### Share of In replaced by Al as a handle on the formation energy of In3AsP2 (Cm)

The question is at which share of In replaced by Al the formation energy of In3AsP2 (Cm) reaches -0.3582 eV/atom, within 0.0200 eV/atom. I answered it with PBE+D3 calculations in CP2K 2026.2. The calculations can only be done at 0, 33.3, 66.7, 83.3 and 100 %. Any answer has to come from that set.

The first setting tried is 83.3 %, which gives -0.5247 eV/atom. Too low. With only one point it isn't clear which way to move, so I tried 100 % next and got -0.6037 eV/atom. Drawing a straight line through the last two results puts the target at roughly 48 %. The closest available setting, 33.3 %, gives -0.3519 eV/atom. The search ends at 33.3 %, with -0.3519 eV/atom against -0.3582 eV/atom, after three runs in total.